The question is at which strain along [0001] under uniaxial stress the density of Al3GaO6 (R3) reaches 4.536 g/cm³. A tolerance of 0.004 g/cm³ is allowed. Calculations with PBEsol in Quantum ESPRESSO answer it. The available settings are 0, +1, +2 and +3 %. No others can be used.

The first run is at 0 %. It gives 4.623 g/cm³.

The value so far is too high. We know that stretching a crystal usually lowers its density. The next setting is therefore +1 %. It gives 4.595 g/cm³.

A linear estimate puts the target at about +3.1 %. The closest setting we can use is +3 %. This yields 4.539 g/cm³.

The result is close enough to 4.536 g/cm³. No further run is needed.

Each run described above appears once in the next table. The rows follow the order of the calculations.

```
strain (%),density (g/cm³)
0,4.623
1,4.595
3,4.539
```